Using PBE+D3(BJ) in VASP, we search for the pressure that gives NbBr2Cl2 (Cm) a minimum direct gap of 0.829 eV, within a tolerance of 0.007 eV. Keep in mind that the runs are limited to 0, 1.5, 3 and 6 GPa.

Our first calculation is at 0 GPa, and it gives 0.913 eV. We started at the edge of the range and landed too high. From here the search can only go one way, so we try 3 GPa. This gives 0.832 eV. This is within the tolerance, and no further runs are needed.